Which of 9 crystals that contain iridium has a maximum zone-centre phonon frequency without LO shift of 243.75 cm⁻¹, within 6.00 cm⁻¹? Candidates are run in turn with SevenNet-l3i5 in SevenNet 0.13.0.

The mean nearest-neighbour distance of each candidate is known from earlier calculations and is listed below.

| candidate | structure | mean nearest-neighbour distance (Å) |
|---|---|---|
| IrRu11 | Pmm2 | 2.67 |
| AlNiIrRu | R3m | 2.54 |
| Ir2SiGe | Pmn2_1 | 2.47 |
| AlNiPtIr | R3m | 2.48 |
| Ti2MnIr | P4/mmm | 2.64 |
| TaCuIr2 | P4/mmm | 2.71 |
| NiIr5Si3Ge3 | Imm2 | 2.41 |
| NiIrGe2 | Pmn2_1 | 2.43 |
| Al8Ni5Cu2Ir | Cmmm | 2.51 |

Earlier results for crystals that contain iridium show that those with a larger mean nearest-neighbour distance mostly have a lower maximum zone-centre phonon frequency without LO shift. This guides the choice of candidates.

Al8Ni5Cu2Ir is calculated first and gives 364.29 cm⁻¹.

Too high. Moving to a larger mean nearest-neighbour distance, IrRu11 (2.67 Å) is calculated and yields 232.58 cm⁻¹.

By a linear estimate the target corresponds to a mean nearest-neighbour distance of about 2.66 Å. The nearest remaining candidate, Ti2MnIr (2.64 Å), gives 288.87 cm⁻¹.

Status after three runs: no crystal found. The results and the search rule place the mean nearest-neighbour distance of the wanted crystal between 2.64 Å and 2.67 Å, and no remaining candidate has a mean nearest-neighbour distance there. Closest so far: IrRu11, with 232.58 cm⁻¹.